I want to find which of 14 films that contain gallium has an electron affinity of 3.30 eV, within 0.06 eV. I calculate the electron affinity one candidate at a time with PBE in VASP.

I list the band gap of each candidate here, as known from earlier calculations.

```
candidate          crystal structure                     film  band gap (eV)
LiGaS2(11-20)                    R3m                    3.6 Å            3.2
AlGaPN(11-20)                   P3m1                   10.6 Å            0.4
ScAlGaN3(010)                   C2/c                    4.6 Å            0.9
Cs2GaAgCl6(11-20)              P-3m1                    7.4 Å            2.5
Ga3AsP2(110)                       –  12 Å, As at the surface            1.1
Ga5As2P3(100)                  I-4m2                    7.9 Å            1.1
Ga2BAs3(100)                    Imm2                    7.6 Å            0.6
AgGaS2(110)                        –    8 Å, S at the surface            1.7
Ga2SeS2(100)                    Imm2                    7.5 Å            2.2
Ga4SbAs2P(010)                    Cm                    8.2 Å            1.0
AlGaInAs3(010)                    Cm                    8.3 Å            1.2
GaIn4Sb5(010)                     Cm                    7.0 Å            0.3
AlGa2P3(11-20)                  P3m1                    9.7 Å            1.0
GaIn2N3(100)                  Cmc2_1                   15.6 Å            0.4
```

In earlier results for films that contain gallium, the band gap and the electron affinity mostly move in opposite directions, with a larger band gap usually meaning a smaller electron affinity. This guides my choice. My first calculation is for Ga3AsP2(110). The result is 3.96 eV. The result is too high. Next is Ga2SeS2(100), whose band gap is larger at 2.2 eV, and it gives 3.93 eV. To bring the value down I go to a larger band gap: LiGaS2(11-20) at 3.2 eV gives 3.32 eV. This is the crystal I was looking for.